Which of 13 crystals that contain rhodium has a volume per atom of 11.899 Å³, within 0.300 Å³? To find out, we calculate the volume per atom for one candidate after another with PET-OMat-S in UPET 0.3.1. Each candidate's mean atomic mass is known in advance, as shown in the following table.

```json
[
  {"candidate": "CuRhO2 (R-3m)", "mean atomic mass (u)": 50},
  {"candidate": "LaRhSn (P-62m)", "mean atomic mass (u)": 120},
  {"candidate": "AlFePtRh (Pmmm)", "mean atomic mass (u)": 95},
  {"candidate": "Rh2SiGe (Pmn2_1)", "mean atomic mass (u)": 77},
  {"candidate": "CoNi2Cu2Rh (Pmm2)", "mean atomic mass (u)": 68},
  {"candidate": "Ti2AlRh (P4/mmm)", "mean atomic mass (u)": 56},
  {"candidate": "AlCo2Rh (Pmmm)", "mean atomic mass (u)": 62},
  {"candidate": "Zr2Rh3Mo (R-3m)", "mean atomic mass (u)": 98},
  {"candidate": "Rh6SiGe (P4/mmm)", "mean atomic mass (u)": 90},
  {"candidate": "AlRh (NiAs type)", "mean atomic mass (u)": 65},
  {"candidate": "LaSmCu2Rh2 (Imm2)", "mean atomic mass (u)": 104},
  {"candidate": "NbAlRhRu (P4mm)", "mean atomic mass (u)": 81},
  {"candidate": "AlCuRh (P3m1)", "mean atomic mass (u)": 64}
]
```

Earlier results for crystals that contain rhodium show that those with a higher mean atomic mass mostly have a larger volume per atom, and this guides which candidate to try next.

The search begins with AlFePtRh, at 14.005 Å³. Because the result is too high, we choose Rh2SiGe next, whose mean atomic mass of 77 u is lower. Its value is 14.761 Å³. Contrary to the rule of thumb, Rh2SiGe takes us further from the target, which shows that the mean atomic mass alone does not decide the outcome. We carry on from here. Because the result is too high, we choose Ti2AlRh next, whose mean atomic mass of 56 u is lower. Its value is 15.634 Å³. The result for Ti2AlRh moved away from the target, against the rule of thumb, so the mean atomic mass is clearly not all that counts. The search continues. Because the result is too high, we choose CuRhO2 next, whose mean atomic mass of 50 u is lower. Its value is 11.987 Å³. With this result the search is complete, as this crystal is the one we set out to find.